**Matching a required maximum zone-centre phonon frequency without LO shift within a set of crystals of space group Cmmm**

This record covers a search among 14 crystals of space group Cmmm for a maximum zone-centre phonon frequency without LO shift of 661.55 cm⁻¹ within 20.00 cm⁻¹. The maximum zone-centre phonon frequency without LO shift of each candidate was calculated individually, using MACE-MPA-0 in MACE 0.3.16.

Values of mean nearest-neighbour distance for all candidates, taken from previous calculations, were as follows.

```
candidate   mean nearest-neighbour distance (Å)
TiNbO4                                     2.01
TiPbS4                                     2.45
YNi4Cu                                     2.50
BiAsO4                                     1.95
CuGe3Te4                                   2.90
Hf4CN                                      2.25
ScTaAl2O7                                  1.94
ZrHf2NbO8                                  2.08
Ba3ZrSn2O9                                 2.26
La3Al2FeO9                                 2.06
In3CoNi2                                   2.63
Ca4TiRuO8                                  2.04
TaSi                                       2.59
Co2WMo                                     2.63
```

The choice was guided by earlier results for crystals of space group Cmmm, among which a larger mean nearest-neighbour distance mostly went with a lower maximum zone-centre phonon frequency without LO shift.

YNi4Cu was calculated first. Its maximum zone-centre phonon frequency without LO shift came out at 289.48 cm⁻¹. Too low. The next candidate, Ca4TiRuO8, had a smaller mean nearest-neighbour distance (2.04 Å) and gave 832.36 cm⁻¹. A linear estimate from the last two results placed the target near a mean nearest-neighbour distance of 2.18 Å. The closest remaining candidate, Hf4CN at 2.25 Å, returned 482.74 cm⁻¹. A straight line through the last two results put the target at a mean nearest-neighbour distance of about 2.14 Å. Of the remaining candidates, ZrHf2NbO8 came nearest (2.08 Å) and gave 660.56 cm⁻¹. This crystal matched the requirement, and the search ended after four runs.